The biaxial strain in its plane is varied until the ionisation energy of HfSeS (single layer), calculated with r2SCAN in GPAW, lies within 0.01 eV of 6.23 eV. The choice is limited to 0, +0.8, +1.6 and +2.4 %, since runs are possible only there.

A first run at 0 % yields 6.16 eV.

Too low at the end of the range: the first run leaves only one side to search. Running +1.6 % next gives 6.30 eV.

Through the last two results, a straight line meets the target at about +0.80 %, so the next run is at +0.8 %. It gives 6.23 eV.

That lies close enough to the target of 6.23 eV, and the search stops here.

The following table gives every run in the sequence in which it was carried out.

```
strain (%)  ionisation energy (eV)
0                             6.16
1.6                           6.30
0.8                           6.23
```